Here we want to know what biaxial strain in the (001) plane brings the volume per atom of Hf2TaNbGe4 (Pmmm) to 17.685 Å³, within a tolerance of 0.030 Å³. Each step is a calculation with PBEsol using the unnamed plane-wave code. In this tutorial, the only settings we can run are -1.2, 0, +1.2 and +2.4 %.

As a first run, we take 0 %. This gives 17.268 Å³. So far the value is too low. Since stretching a crystal usually gives it more volume, the next setting should lie on the side this points to, so we try +1.2 %. It gives 17.478 Å³. Using a straight line through the two latest results, the estimate is about +2.4 %. The closest setting we can use is +2.4 %, and it yields 17.693 Å³. Since this lies within the tolerance, no further runs are needed.